This search uses PET-OMat-S in UPET 0.3.1 to find the share of Ca replaced by Cd at which CaF2 (fluorite) reaches a volume per atom of 14.00 Å³ within 0.01 Å³. The calculations can only be run at the following settings: 0, 25, 50, 75 and 100 %.

Our first calculation is at 25 %. The result is 13.96 Å³. This is too low, and a single run does not tell us which way to go. So we make a second run, at 50 %, which gives 13.91 Å³. A straight line through the last two runs reaches the target at about 5 %. The nearest available setting is 0 %, which gives 13.99 Å³. This meets the target within the tolerance, and the search stops here. All together, three runs were made.